# Candidates among crystals of space group I-4m2 for a wanted effective electron mass

The question was which of these 9 crystals of space group I-4m2 has an effective electron mass of 0.784 mₑ, give or take 0.007 mₑ. I ran the candidates one by one with optB88-vdW in SIESTA 5.4.2. Here is the band gap of each candidate from earlier calculations.

| candidate | band gap (eV) |
|---|---|
| MgZn2Se2S | 1.970 |
| Zn2HgSe2S | 0.461 |
| Zn2CdSe2S | 1.092 |
| Mg5TeSe2S2 | 1.974 |
| Ga2InN3 | 0.536 |
| ZrHfSiGeO8 | 4.462 |
| ScGa2N3 | 1.755 |
| Mg3Se2S | 2.832 |
| Cd3Se2S | 0.643 |

I chose by band gap. In earlier results for crystals of space group I-4m2, crystals with a larger band gap mostly have a larger effective electron mass.

1. I started with ScGa2N3, which gave 0.235 mₑ.
2. Too low. Next was Mg3Se2S, with a larger band gap of 2.832 eV. The result was 0.215 mₑ.
3. With Mg3Se2S the result moved the wrong way. So band gap isn't the only factor. I continued from there. Since the result is too low, ZrHfSiGeO8 is chosen next for its larger band gap of 4.462 eV, and it gives 0.785 mₑ.

That matches 0.784 mₑ within the tolerance. This is the one. It took three runs.